Finding the pressure that gives BaLa3Sb3S (P-6m2) a chosen density

This section describes how I searched for the pressure at which the density of BaLa3Sb3S (P-6m2) equals 5.101 g/cm³ within 0.030 g/cm³, with calculations at the PBE level in VASP. Only 0, 1.5, 3 and 6 GPa can be used as settings.

I started at 0 GPa, which gives 4.926 g/cm³. I found the value to be too low. As pressure raises the density, the next setting to try was 3 GPa, and it gave 5.268 g/cm³. A linear estimate from the last two points gives about 1.5 GPa, so I chose the nearest available setting, 1.5 GPa. This yields 5.105 g/cm³. The value is within the tolerance, so the search was complete after three runs.